### Search among crystals of space group Amm2 for a crystal with a specified band gap

Among 10 crystals of space group Amm2, the aim was to find one with a band gap of 2.204 eV within 0.100 eV. The band gap was calculated for one candidate at a time with PW91 in VASP 6.6.1.

Previously calculated values of the volume per atom for the candidates are summarised below.

```
candidate  volume per atom (Å³)
KLaHf2O6                   14.1
Ge7C                       20.8
KTaO3                      13.1
KNbO3                      13.7
NbWSi3Ge                   14.8
Sn7C                       30.9
Pb7C                       34.0
ZrTiPb2O6                  14.2
TaWSi3Ge                   14.7
KScHf2O6                   14.0
```

Earlier results for crystals of space group Amm2 had shown a tendency for those with a larger volume per atom to have a smaller band gap, and the search made use of this.

The first candidate was NbWSi3Ge, for which the band gap came out as 0.000 eV. As the last result was too low, the search moved to a smaller volume per atom and took KTaO3 (13.1 Å³), giving 2.106 eV. This matched the target of 2.204 eV within the tolerance, so this crystal was the one being looked for.